# Share of Cl replaced by Br required for a target formation energy in In4N3Cl3 (Cm)

The share of Cl replaced by Br at which the formation energy of In4N3Cl3 (Cm) reaches -0.1491 eV/atom, within 0.0050 eV/atom, is sought by calculations with PBEsol in Quantum ESPRESSO 7.5. The available settings are limited to 0, 33.3, 66.7 and 100 %.

The search is started at 33.3 %, where -0.1626 eV/atom is obtained. A second run at 0 % is needed, because the first value is too low and one run gives no direction. It yields -0.1861 eV/atom. By linear estimate, the target should be reached at about 52 %. The next run is therefore made at 66.7 %, which gives -0.1372 eV/atom. The search ends without a setting being found. The results for 33.3 % and 66.7 %, which are neighbours among the available settings, enclose -0.1491 eV/atom, yet both lie outside the tolerance. 66.7 % comes closest, at -0.1372 eV/atom. By linear interpolation, -0.1491 eV/atom would be reached at about 51 %.